### Selecting from crystals that contain zirconium by their longitudinal speed of sound

Among 12 crystals that contain zirconium, which one reaches a longitudinal speed of sound of 7.9 km/s within 0.1 km/s? The longitudinal speed of sound is calculated for a single candidate at a time, using PBEsol in VASP 6.6.1.

For every candidate we already know the mean atomic mass, given in the following table.

| candidate | structure | mean atomic mass (u) |
|---|---|---|
| ZrNiSi | Pnma | 59 |
| ZrAl2 | P6/mmm | 48 |
| Zr3Tl | Pm-3n | 120 |
| ZrBeSi | P6_3/mmc | 43 |
| ZrMoC2 | P4/mmm | 53 |
| BaZr2PbO6 | Amm2 | 62 |
| SrZrO3 | cubic perovskite | 45 |
| Zr3HfN4 | Cmmm | 64 |
| ZrHfCN | P4/mmm | 74 |
| ZrNiGe2 | P4/nmm | 74 |
| ZrTaAlC | P-6m2 | 78 |
| Sr2ZrSnO6 | P4/mmm | 48 |

Previous results for crystals that contain zirconium point to a simple trend, in which those with a higher mean atomic mass mostly have a lower longitudinal speed of sound. The choice of candidates follows this trend. Sr2ZrSnO6 goes first, with a longitudinal speed of sound of 7.0 km/s. Too low, so we move to a lower mean atomic mass and try ZrBeSi (43 u). Its result is 7.9 km/s. The value agrees with the target within the tolerance, and the search is complete after two runs.